We want to find the biaxial strain in the (0001) plane at which the volume per atom of CdHgTeS (P3m1) comes to 31.708 Å³, to within 0.080 Å³, using PET-OMat-S calculations in UPET. Only the settings -2, -1, 0 and +1 % are available for runs.

Our first calculation was done at 0 %. It gives 31.558 Å³. Our current value was too low. Physics helps here: stretching a crystal usually gives it more volume. That fixes the side of the next setting, +1 %, and the run there gave 31.933 Å³. The search ends without a match. The target, 31.708 Å³, falls between the results for the neighbouring settings 0 % and +1 %, and both lie outside the tolerance. We report 0 %, with 31.558 Å³, as the closest. A linear interpolation suggests the target would be reached at about +0.4 %.